At which strain along [100] under uniaxial stress does the transverse strain of In5As2P3 (I-4m2) reach 0.16 %, within 0.03 %? Calculations with GFN1-xTB in tblite 0.8.0 answer this. The settings open to calculation are -1, -0.5, +0.5 and +1 %, and no others.

The search starts at −1 %, with a result of 0.33 %. The current value is too high. It is known that a crystal that is stretched in one direction usually shrinks across it. The next setting is therefore +0.5 %, giving −0.17 %. A straight line through the last two runs reaches the target at about −0.49 %. The nearest available setting, −0.5 %, gives 0.17 %. This meets the target within the tolerance. The search ends after three runs.